This section shows how the strain along [11-20] under uniaxial stress needed for a uniaxial stress of 0.75 GPa in Ti (hcp) can be found by calculation. We accept a deviation of 0.10 GPa and use r2SCAN in the unnamed code. The calculations can be carried out only at the following settings: -1, -0.5, +0.5 and +1 %.

At -0.5 %, the calculated value is -0.72 GPa. Our result is too low, and we use what is known to decide the next step. As more stretching needs more tensile stress, the appropriate setting is +0.5 %. With it we obtain 0.71 GPa. This lies within the tolerance, and we stop the search at this point.